This part of the work searches over biaxial strain in the (0001) plane for LiAlO2 (R-3m) until its minimum direct gap matches 6.20 eV to within 0.03 eV, using PBEsol+D3(BJ) calculations in GPAW 26.7.0. For now, the set of settings we can run is limited to -0.75, 0, +0.75 and +1.5 %.

First up is the run at +0.75 %, which gives 6.41 eV. Since the value is too high and one run can't show the direction, we checked −0.75 % as well, which gives 6.73 eV. From the last two points, a straight line hits the target at roughly +1.73 %. The closest setting on offer is +1.5 %, with a result of 6.18 eV. That is within the tolerance, so the search ends here after three runs.